## Finding the pressure that gives Al2O3 (R-3c) a target mean nearest-neighbour distance

The aim of this search is to find the pressure at which the mean nearest-neighbour distance of Al2O3 (R-3c) reaches 1.8692 Å, within 0.0008 Å. Each run is a PBE calculation in GPAW 26.7.0. The set of settings for which runs can be carried out is fixed to 0, 1.5, 3, 4.5 and 6 GPa.

The search starts at 0 GPa, where the result is 1.8805 Å. A result that is too high can be corrected with a known relation, namely that pressure usually brings the atoms closer together. Following it, the search continues at 1.5 GPa, which gives 1.8765 Å. From the last two runs, a linear estimate puts the target at about 4.2 GPa. The run is made at 4.5 GPa, the nearest available setting, and gives 1.8687 Å. This result is within the tolerance, so the search ends here.